This report tracks a search: we vary the biaxial strain in the (001) plane for SiGeO4 (P-42_1m) until its volume per atom reaches 8.745 Å³ within 0.020 Å³, calculating with CHGNet 0.3.0 in the chgnet package. At present the workflow accepts just the settings -1, 0, +1 and +2 %.

Our first run uses 0 % and returns 8.854 Å³. The result so far is too high. Since stretching a crystal usually gives it more volume, the search moves to -1 %, which gives 8.742 Å³. This lies within the tolerance, and the search closes after two runs.